### Finding a crystal with a given mean nearest-neighbour distance among crystals with the zinc-blende structure

Among 11 crystals with the zinc-blende structure, which one has a mean nearest-neighbour distance of 2.61 Å, within 0.04 Å? Calculations with rev-vdW-DF2 in CP2K check one candidate at a time.

Each candidate's mean atomic mass is known in advance. It is given below.

| candidate | mean atomic mass (u) |
|---|---|
| GaAs | 72.32 |
| InSb | 118.29 |
| InN | 64.41 |
| AgCl | 71.66 |
| InAs | 94.87 |
| CuCl | 49.50 |
| BN | 12.41 |
| CdTe | 120.00 |
| ZnTe | 96.49 |
| GaN | 41.87 |
| InP | 72.90 |

Earlier results for crystals with the zinc-blende structure show that a higher mean atomic mass mostly goes with a larger mean nearest-neighbour distance. We use this to choose.

The first candidate is InSb. Its mean nearest-neighbour distance comes out as 2.88 Å. The result is above the target. We pick a crystal with a lower mean atomic mass. This is ZnTe, at 96.49 u. It gives 2.68 Å. Draw a straight line through the last two results. It meets the target at a mean atomic mass of about 88.86 u. So we try InAs, whose mean atomic mass is 94.87 u. It gives 2.68 Å. That is too high. So a crystal with a lower mean atomic mass is next: InP, with 72.90 u. It gives 2.58 Å. This crystal fits. The search stops here.